### Locating a target band gap for PbS (rock salt) by scanning the shear strain ε_xy

Using the unnamed code at the r2SCAN level, we search for the shear strain ε_xy that brings the band gap of PbS (rock salt) to 0.49 eV within 0.01 eV. The accessible settings are limited to 0, +0.29, +0.57, +0.86, +1.14, +1.43, +1.71 and +2 %.

Starting from 0 %, the result is 0.69 eV. Here the first setting, taken from one end of the range, gave too high a result. Consequently, the search moves to +0.86 %, which gives 0.61 eV. The linear estimate from the last two runs is about +2.15 %. At +2 %, nearest to it, the result is 0.49 eV. This value is within the tolerance, and the search stops here after three runs.